# Finding the biaxial strain in the (001) plane that gives SnS (Pnma) the wanted minimum optical phonon frequency

Using HSE06 in the unnamed code, I vary the biaxial strain in the (001) plane until the minimum optical phonon frequency of SnS (Pnma) is 35.27 cm⁻¹ to within 0.50 cm⁻¹. My runs have to be done at one of -3, -1.5, 0, +1.5 and +3 %.

I started at 0 % and got 38.13 cm⁻¹.

Too high. With a single point I cannot tell the direction, so I tried −1.5 % as well and got 40.78 cm⁻¹.

Drawing a straight line through the last two points puts the target near +1.6 %. At +1.5 %, the nearest available, the result is 35.36 cm⁻¹.

That meets the target: +1.5 % gives 35.36 cm⁻¹, after three runs in total.